## Candidates from crystals of space group Pm that contain antimony with a target Young's modulus

To find which of 16 crystals of space group Pm that contain antimony reaches a Young's modulus of 14 GPa within 3 GPa, the Young's modulus is calculated for one candidate after another with PET-OMat-S in UPET 0.3.1.

Candidates and their mean nearest-neighbour distance, from prior calculations:

```
candidate     mean nearest-neighbour distance (Å)
Cs3KAg2Sb2                                  3.287
AlIn7Sb2As6                                 2.654
AlIn7Sb2P6                                  2.565
Ga6Sb3As2P                                  2.510
AlGaSbN                                     2.143
Co3NiSb3As5                                 2.405
Fe3NiSbAs7                                  2.367
Al2Ga4Sb3P3                                 2.459
In4SbAs2P                                   2.659
Al2GaSb2As                                  2.582
Ga3SbAsP                                    2.461
Al6Sb4AsP                                   2.548
Al3In5Sb6AsP                                2.657
Ga3In3SbP5                                  2.474
AlIn7Sb2N6                                  2.197
Al8SbAs7                                    2.492
```

For crystals of space group Pm that contain antimony, previous results link a larger mean nearest-neighbour distance to a lower Young's modulus in most cases, which informs the next choice. For Fe3NiSbAs7, the first candidate, the Young's modulus comes out as 186 GPa. The value is above the target, so Cs3KAg2Sb2 comes next. Its mean nearest-neighbour distance, 3.287 Å, is larger, and its result is 14 GPa. The target value 14 GPa is met by this crystal, and the search stops.